### Finding a crystal with a set lattice parameter a among crystals with the Heusler structure

Goal: find among 14 crystals with the Heusler structure a crystal whose lattice parameter a is 6.04 Å, within 0.03 Å. Each candidate was calculated separately with PET-OMat-S in UPET.

Each candidate's mean atomic mass was available before the search:

```
candidate  mean atomic mass (u)
Ti2RuMo                   73.19
Mn2CdHg                  105.72
Al2FeRh                   53.18
Ti2AlRu                   55.95
LiNi2Ge                   49.24
TiAlRu2                   69.25
Ga2CoCu                   65.48
InAg2Au                  131.88
Hf2CoPd                  130.58
ZrNi2Sn                   81.83
TiMnRh2                   77.16
TiMnCo2                   55.17
CuAu2Sn                  144.05
NdSmMg2                   85.80
```

For crystals with the Heusler structure, earlier results indicated that the lattice parameter a is mostly larger where the mean atomic mass is higher. The choice was guided by this. The first candidate was ZrNi2Sn, and its lattice parameter a came out as 6.30 Å. This was too high, so a crystal with a lower mean atomic mass came next: Ga2CoCu, whose mean atomic mass is 65.48 u. It gave 5.89 Å. A linear estimate gave about 71.46 u for the mean atomic mass. The closest candidate left was Ti2RuMo, with 73.19 u, and it came out at 6.24 Å. A straight line through the last two results put the target at a mean atomic mass of about 68.78 u. The nearest remaining candidate was TiAlRu2 (69.25 u), which gave 6.09 Å. The search was closed after four runs without finding a suitable crystal. To reach 6.04 Å, the mean atomic mass would have had to lie between 65.48 u and 69.25 u, going by the rule and the results obtained. The untried candidates all fell outside this range. The closest value recorded was 6.09 Å, for TiAlRu2.